Which of 14 crystals of space group Cmmm that contain oxygen has a minimum direct gap of 2.342 eV, within 0.070 eV? Calculations with SCAN in VASP 6.6.1, one candidate at a time, can find out. Structural relaxation was done beforehand, with PBEsol. Each candidate comes with a known mean atomic mass, shown in the following table.

| candidate | mean atomic mass (u) |
|---|---|
| Hf2GeSnO8 | 56.4 |
| SiGe2SnO8 | 35.0 |
| SiSn3O8 | 42.7 |
| LaNbO4 | 49.3 |
| HfSnO4 | 60.2 |
| SiGeO4 | 27.5 |
| TiSiO4 | 23.3 |
| Hf3SiO8 | 57.6 |
| TiSi3O8 | 21.7 |
| Sr3ZrSn2O9 | 49.0 |
| ZrSnO4 | 45.7 |
| HfSiO4 | 45.1 |
| HfSn3O8 | 55.2 |
| Ti3SiO8 | 25.0 |

A useful pattern holds for crystals of space group Cmmm that contain oxygen in earlier results: a higher mean atomic mass mostly comes with a larger minimum direct gap.

To begin, LaNbO4 is calculated. Its minimum direct gap is 2.797 eV. Since the value is above the target, SiSn3O8 follows, its mean atomic mass of 42.7 u being lower. It returns 1.894 eV. The last two points suggest, along a straight line, a mean atomic mass near 46.0 u. Among those left, ZrSnO4 is closest at 45.7 u, and its result is 2.726 eV. By a linear estimate from the last two results, the target lies near a mean atomic mass of 44.3 u. The closest remaining candidate is HfSiO4, at 45.1 u, which yields 2.319 eV. That matches the target of 2.342 eV, so this crystal is the one sought.